A search of crystals of space group Pm for a specified minimum optical phonon frequency

From 11 crystals of space group Pm, a crystal is to be identified whose minimum optical phonon frequency is 88.01 cm⁻¹, within 2.00 cm⁻¹. The minimum optical phonon frequency is obtained one candidate at a time from MACE-MPA-0 calculations in MACE 0.3.16. Earlier calculations give the following values of volume per atom for the candidates.

| candidate | volume per atom (Å³) |
|---|---|
| AlGa5Sb3N3 | 22.74 |
| Si2Ge3PbN8 | 12.79 |
| AlIn5SbAs5 | 29.63 |
| ZrHfTi2Se8 | 22.38 |
| Pd3PtSi2Ge2 | 15.66 |
| V5Ni4Pt4Ge3 | 13.58 |
| Co3Ni3Si2Ge | 11.47 |
| Zr4HfVN6 | 11.65 |
| YAl3O6 | 11.33 |
| Ga5In3N8 | 13.15 |
| VCo3Ni2SiGe2 | 11.93 |

Among crystals of space group Pm, the minimum optical phonon frequency has in earlier results mostly fallen as the volume per atom rises, and the search is guided accordingly.

The first candidate is Zr4HfVN6, whose minimum optical phonon frequency comes out as 81.31 cm⁻¹.

Since the value is too low, a candidate with a smaller volume per atom is chosen, namely YAl3O6 (11.33 Å³). The calculation gives 88.33 cm⁻¹.

YAl3O6 meets the target with 88.33 cm⁻¹, after two runs in total.